At which thickness of a film with (11-20) faces does the band gap of LiScS2 (P-6m2) reach 1.26 eV, to within 0.04 eV? We answer this with PBEsol calculations in GPAW. We can run the calculations at 4.3, 8.7, 13 and 17.4 Å, and at no other settings.

Our first run is at 4.3 Å. It yields 1.92 eV.

Starting from an extreme setting gave a value that is too high. That leaves settings on one side only, and the next run, with 8.7 Å, gives 1.51 eV.

The step helped but did not go far enough. At 17.4 Å, further along, the result is 1.13 eV.

Since the target falls between the runs at 8.7 Å and 17.4 Å, the next run is at 13 Å, in between. The result is 1.29 eV.

That is close enough to the target of 1.26 eV, and the search stops.